Goal: find the pressure that gives Sr2H2BrCl (P4mm) a minimum direct gap of 2.60 eV, to within 0.05 eV. Each run is a PBEsol calculation in VASP. The search is limited to 0, 4, 8, 12 and 16 GPa. Runs at other settings are not possible.

The first run, at 0 GPa, gives 3.67 eV. The first run used an end setting and gave a value that was too high. Only settings on one side remain. The next is 4 GPa, which gives 3.35 eV. A straight line through the last two points gives about 13.4 GPa. The nearest available setting is 12 GPa. It yields 2.82 eV. From the last two runs, a straight line hits the target at roughly 15.3 GPa. At 16 GPa, the closest setting, the result is 2.59 eV. The result meets the tolerance. We stop here.